Determination of the biaxial strain in the (111) plane that gives Ba4Bi3 (I-43d) a specified volume per atom

The objective is a volume per atom of 42.678 Å³ for Ba4Bi3 (I-43d), to within 0.070 Å³, by adjusting the biaxial strain in the (111) plane. Each run is an r2SCAN calculation in VASP. Calculations are available only at the following settings: -1.5, -0.75, 0, +0.75 and +1.5 %.

The first run, at 0 %, gives 43.372 Å³. The value so far is too high. Since stretching a crystal usually gives it more volume, the next run uses -0.75 %, which gives 43.036 Å³. Using a linear estimate from the last two runs, the target lies at about -1.55 %. The nearest available setting, -1.5 %, gives 42.702 Å³. This satisfies the tolerance, and the search is concluded.